Which of 12 crystals of four elements has a maximum zone-centre phonon frequency without LO shift of 316.78 cm⁻¹, within 20.00 cm⁻¹? To find out, we run SevenNet-l3i5 calculations in SevenNet, one candidate per run. The table below lists the volume per atom of each candidate, known from earlier calculations.

| candidate | structure | volume per atom (Å³) |
|---|---|---|
| Si2GeSnO8 | P2/m | 9.4 |
| Mg2TiGeO6 | C2/m | 9.7 |
| Y2Hf2InN5 | R-3m | 14.3 |
| Li4SnS3O | Cmc2_1 | 17.7 |
| HfSi2CN2 | P3m1 | 11.0 |
| Cu2SiSnO4 | P-3m1 | 12.5 |
| Cs2GeSnI6 | P4/m | 46.1 |
| Cd6TeSe2S3 | P3m1 | 29.0 |
| ZrNb2Pb3O9 | P4/mmm | 14.3 |
| TiNb2CN2 | P-6m2 | 11.2 |
| ScNbFe2Mo2 | Imm2 | 15.6 |
| ZnCdHgS3 | Imm2 | 24.4 |

Going by earlier results for crystals of four elements, those whose volume per atom is larger mostly have a maximum zone-centre phonon frequency without LO shift that is lower. That steers the next pick.

The search opens with Y2Hf2InN5, with a maximum zone-centre phonon frequency without LO shift of 610.65 cm⁻¹. The value is too high. A crystal with a larger volume per atom is taken next, Cd6TeSe2S3 (29.0 Å³), and gives 261.24 cm⁻¹. Taking a straight line through the last two results, the target lands at a volume per atom near 26.7 Å³, so we try ZnCdHgS3, at 24.4 Å³, and get 281.28 cm⁻¹. If the change between the last two results were linear, the target would sit at a volume per atom of about 16.3 Å³. Among those left, ScNbFe2Mo2 is closest at 15.6 Å³. It gives 317.40 cm⁻¹. This is the crystal that meets 316.78 cm⁻¹, and we stop.